Which of 9 crystals of space group Pmn2_1 has a volume per atom of 20.498 Å³, within 0.900 Å³? We calculate the volume per atom one candidate at a time with PBE in GPAW. The mean atomic mass of each candidate is already known and listed below:

| candidate | mean atomic mass (u) |
|---|---|
| Cs2SnPbI6 | 135.3 |
| OsSnS | 113.7 |
| OsSnSe | 129.3 |
| Ti2SiC | 34.0 |
| LaTiSi2 | 60.7 |
| OsSnTe | 145.5 |
| MnCdTe2 | 105.6 |
| SrHfRu2Ge2 | 102.3 |
| Ir2B3C | 71.5 |

We choose candidates with one rule in mind: in earlier results for crystals of space group Pmn2_1, those with a higher mean atomic mass mostly had a larger volume per atom.

First up is Cs2SnPbI6, which gives 47.887 Å³.

That result is too high, so a crystal with a lower mean atomic mass comes next: LaTiSi2, whose mean atomic mass is 60.7 u. It gives 19.896 Å³.

That matches the target within the tolerance. This crystal is the one we were looking for.